At which biaxial strain in its plane does the mean nearest-neighbour distance of BiSbTe3 (single layer) come to 3.018 Å, within 0.001 Å? This is answered with PBEsol in VASP. Runs are available only at -1, -0.5, 0, +0.5 and +1 %.

A first run is made at 0 %. The result is 3.013 Å. So far the value is too low. It is known that stretching a crystal usually moves its atoms apart. The search therefore moves to +0.5 %, which gives 3.017 Å. With this, the target is reached. Two runs were needed in total.